Target density of states near the Fermi level within films with (001) faces that contain ruthenium

Which of these 15 films with (001) faces that contain ruthenium has a density of states near the Fermi level of 1.269 states/eV per atom, give or take 0.040 states/eV per atom? We work through them one by one with PBEsol runs in VASP 6.6.1. Earlier calculations give the mean nearest-neighbour distance for all candidates, collected in this table.

| candidate | crystal structure | film | mean nearest-neighbour distance (Å) |
|---|---|---|---|
| Al2CoRu2(001) | – | 14 Å, Co at the surface | 2.500 |
| Ir2Ru3(001) | – | 9 Å, Ir at the surface | 2.628 |
| Co4Rh3Ru2(001) | – | 12 Å, Ru at the surface | 2.496 |
| Fe3RuSi4(001) | – | 9 Å, Ru at the surface | 2.292 |
| Ni3Ru2(001) | – | 9 Å, Ru at the surface | 2.449 |
| Co2PtRuSi4(001) | – | 9 Å, Pt at the surface | 2.347 |
| NiRuGe2(001) | P2_1/m | 6.3 Å | 2.358 |
| CuRu(001) | – | 7 Å, Ru at the surface | 2.531 |
| RuO2(001) | – | 8 Å, Ru at the surface | 1.880 |
| FeNi2Ru(001) | – | 8 Å, Ru at the surface | 2.402 |
| Pt4Ru(001) | Immm | 20.7 Å | 2.680 |
| CoRu3(001) | C2/m | 13.7 Å | 2.542 |
| Ni3RuSi4(001) | – | 9 Å, Ru at the surface | 2.332 |
| TiRu2(001) | I4_1/amd | 5.9 Å | 2.617 |
| CoRuSiGe(001) | P2_1 | 9.4 Å | 2.339 |

Earlier results for films with (001) faces that contain ruthenium show that those with a larger mean nearest-neighbour distance mostly have a higher density of states near the Fermi level, which helps pick the next candidate.

The first run is Ir2Ru3(001), giving 1.318 states/eV per atom. The last result is above the target, so the search moves to a smaller mean nearest-neighbour distance. TiRu2(001), with 2.617 Å, gives 1.367 states/eV per atom. That went the wrong way for TiRu2(001). Mean nearest-neighbour distance clearly isn't the whole story, but the search goes on. Since the value exceeds the target, the next candidate is CuRu(001), whose mean nearest-neighbour distance is smaller at 2.531 Å. Its result is 1.120 states/eV per atom. From a straight line through the last two results, we'd want a mean nearest-neighbour distance near 2.583 Å. CoRu3(001) comes nearest (2.542 Å) and gives 1.266 states/eV per atom. That matches 1.269 states/eV per atom within the tolerance, so this is our crystal.